The aim is to find the share of Si replaced by Ge that brings the mean nearest-neighbour distance of NiPdIr2Si4 (Pm) to 2.3859 Å within 0.0030 Å, using LDA calculations performed in SIESTA. The available runs are restricted to the settings 0, 25, 50, 75 and 100 %.

The initial run is made at 75 % and gives 2.4005 Å. The value is too high, but one run alone does not indicate the direction of change, so a second run follows at 50 %, giving 2.3844 Å. This meets the target within the tolerance, and the search is concluded. Interpolation between the runs places exactly 2.3859 Å at about 52.3 %.